## Target volume per atom of NbO2 (I4_1/a) by varying the pressure

Using CP2K and PBEsol, we sought the pressure at which the volume per atom of NbO2 (I4_1/a) comes to 11.52 Å³, with a tolerance of 0.01 Å³. No setting other than 0, 1.5, 3 and 6 GPa can be run.

Starting at 0 GPa, we obtain 11.67 Å³. So far the result is too high, and pressure lowers the volume per atom. The search therefore moves to 3 GPa, with 11.52 Å³. The target, 11.52 Å³, is met within tolerance, and the search ends.